**Setting the mean nearest-neighbour distance of InBSb2 (P-4m2) by varying the biaxial strain in the (001) plane**

Which biaxial strain in the (001) plane gives InBSb2 (P-4m2) a mean nearest-neighbour distance of 2.509 Å, within 0.002 Å? We address this with r2SCAN calculations in VASP. Calculations are available only at -2, -1, 0, +1 and +2 %.

The first run, at 0 %, gives 2.486 Å. The current result is too low. It is known that stretching a crystal usually moves its atoms apart. This points to +2 %, which yields 2.509 Å. The search is complete after two runs, as this result lies within the tolerance.